### Tuning the formation energy of BiSCl (Pnma) by share of S replaced by Se

At which share of S replaced by Se does the formation energy of BiSCl (Pnma) reach -0.748 eV/atom, within 0.004 eV/atom? We answered this with calculations using rev-vdW-DF2 in VASP 6.6.1. The available runs are restricted to 0, 25, 50, 75 and 100 %, and intermediate settings were not computed.

A first calculation at 50 % yields -0.761 eV/atom.

Since the value is too low and one run cannot tell which way to go, we checked 0 % as well and found -0.804 eV/atom.

From a straight line through the two latest points, the target should lie at about 65 %. The closest setting, 75 %, gives -0.746 eV/atom.

With this the target of -0.748 eV/atom is met within the tolerance, and the search is complete.